Task: find which of 11 crystals of space group I4mm has an elastic constant C11 of 137 GPa within 20 GPa, calculating the elastic constant C11 with PET-OMAD-S in UPET 0.3.1 for one candidate at a time.

Earlier calculations give the volume per atom of each candidate:

| candidate | volume per atom (Å³) |
|---|---|
| ZrTiMoN3 | 10.4 |
| Zn4PbSe2S3 | 20.1 |
| CuAgSn | 17.3 |
| ZrHfTiN3 | 10.9 |
| SrGa3Pt | 20.1 |
| SrMg2ZnIn | 25.3 |
| CaIrSi3 | 17.1 |
| WSnS5 | 29.4 |
| CuAgAu | 15.0 |
| Hf2NbC2N | 11.5 |
| Hg4PbSe2S3 | 22.5 |

Guide: for crystals of space group I4mm, earlier results show a lower elastic constant C11 mostly where the volume per atom is larger. The first candidate is ZrTiMoN3, with an elastic constant C11 of 414 GPa. The result is too high. Zn4PbSe2S3, with the larger volume per atom of 20.1 Å³, follows and gives 132 GPa. The result meets 137 GPa within the tolerance, and this crystal is the one looked for.